This entry documents a search for the shear strain between [001] and [110] at which Na2O (antifluorite) attains a mean nearest-neighbour distance of 2.364 Å (tolerance 0.002 Å), using PBEsol in VASP. The search is restricted to the computed settings, namely 0, +1.5, +3 and +4.5 %.

The run at 0 %, the first of the series, gives 2.394 Å. The search began at the end of the range of settings. That result exceeded the target, which leaves settings in only one direction. Accordingly, +1.5 % followed, with a result of 2.380 Å. From the last two points, a linear estimate puts the target at roughly +3.2 %. The nearest setting is +3 %, where the result is 2.365 Å. With this result the target of 2.364 Å is met within the tolerance, and the search ends.